For BeSO4 (I-4), we search for the biaxial strain in the (001) plane at which the in-plane stress equals -0.62 GPa within 0.10 GPa. All runs use PBEsol in VASP. Only -2.4, -1.2, +1.2 and +2.4 % are available as settings for the runs.

A first run at -2.4 % returns -1.12 GPa. We know that more stretching needs more tensile stress. With the current value too low, this points to +1.2 %, which yields 0.54 GPa. The linear estimate from the last two runs points to about -1.3 %. We run at -1.2 %, the closest available setting, and obtain -0.55 GPa. We accept this result, since it falls within the tolerance around the target -0.62 GPa. The search ends after three runs.